This search looks for the strain along [100] under uniaxial stress at which the density of TiTaC2 (P4/mmm) equals 9.963 g/cm³ within 0.008 g/cm³. Each run is a PBEsol calculation in VASP. In this workflow I am limited to the settings -1, 0, +1 and +2 %.

My first run is at 0 % and gives 10.013 g/cm³. So far the result has been too high. Stretching a crystal usually lowers its density, which is why I chose +1 % for the next run. The result was 9.958 g/cm³. The search is complete after two runs, as the result falls within the tolerance. By interpolation between runs, the setting for exactly 9.963 g/cm³ is about +0.91 %.